The task is to find a mean nearest-neighbour distance of 2.1551 Å, within 0.0050 Å, among 13 crystals that contain barium. Candidates are calculated one at a time using SevenNet-0 in SevenNet. The following table gives the known mean atomic mass for all candidates.

\begin{tabular}{lr}
\hline
candidate & mean atomic mass (u) \\
\hline
Ba2ZrHfO6 (P4/mmm) & 64.0 \\
BaSrTi2O6 (P4mm) & 41.7 \\
Ba2CaWO6 (I4/m) & 59.5 \\
Ba3Ti2TaO9 (P4/mmm) & 55.5 \\
BaSr2Sn3O9 (P4/mmm) & 54.2 \\
Ba3SrNb2O9 (P6\_3/mmc) & 55.3 \\
BaSrHfTiO6 (I-4) & 54.7 \\
BaGeO3 (cubic perovskite) & 51.6 \\
Ba2HfRuO6 (P4/mmm) & 65.0 \\
Ba2HfPbO6 (P4/mmm) & 75.6 \\
Ba4ZrHfSn2O12 (I4/mmm) & 62.4 \\
BaNi2As2 (I4/mmm) & 80.9 \\
BaSrHf2O6 (Fm-3m) & 67.8 \\
\hline
\end{tabular}

For crystals that contain barium, earlier results link a higher mean atomic mass to a larger mean nearest-neighbour distance in most cases. Candidates are picked with this in mind. We begin with Ba2CaWO6, which gives 2.1767 Å. The result exceeds the target. We move to a lower mean atomic mass and take Ba3Ti2TaO9 (55.5 u), which yields 2.1724 Å. To bring the value down, the next candidate has a lower mean atomic mass. This is BaSr2Sn3O9 at 54.2 u, giving 2.2332 Å. Against the rule of thumb, BaSr2Sn3O9 took the value further from the target. The mean atomic mass alone does not decide the outcome, and we go on. To bring the value down, the next candidate has a lower mean atomic mass. This is BaGeO3 at 51.6 u, giving 2.1570 Å. With this, the crystal that was looked for is found.